Calculations with PBE in FLEUR MaX-R8.1 locate the pressure that brings the density of states near the Fermi level of Na (bcc) to 0.358 states/eV per atom, within 0.005 states/eV per atom. Structural relaxation preceded the calculations and was done with PBEsol. Values exist only at 0, 2, 4, 6 and 8 GPa, with no intermediate settings.

Run one, at 0 GPa, gives 0.459 states/eV per atom.

With the first run at the end of the range already too high, the remaining candidates lie on one side. Of these, 4 GPa comes next and gives 0.389 states/eV per atom.

By a straight line through the two latest runs, the target lies at about 5.8 GPa, so 6 GPa is next, giving 0.371 states/eV per atom.

A linear estimate places the target at about 7.4 GPa. The run at the nearest setting, 8 GPa, yields 0.358 states/eV per atom.

The target of 0.358 states/eV per atom is thus met within the tolerance.